This search sought the biaxial strain in the (010) plane giving AlGaIn2As4 (Pm) a mean nearest-neighbour distance of 2.549 Å, within 0.001 Å. All runs used PBE with GPAW 26.7.0. Runs were possible only at 0, +0.75, +1.5 and +2.25 %.

A first calculation at +0.75 % returned 2.539 Å. The last value came out too low. As stretching a crystal usually moves its atoms apart, the appropriate side was clear, and +2.25 % produced 2.557 Å. From a straight line through the last two points, the target lay at about +1.58 %. A run at the nearest available setting, +1.5 %, returned 2.548 Å. As this lay within the tolerance, the search stopped here, having used three runs.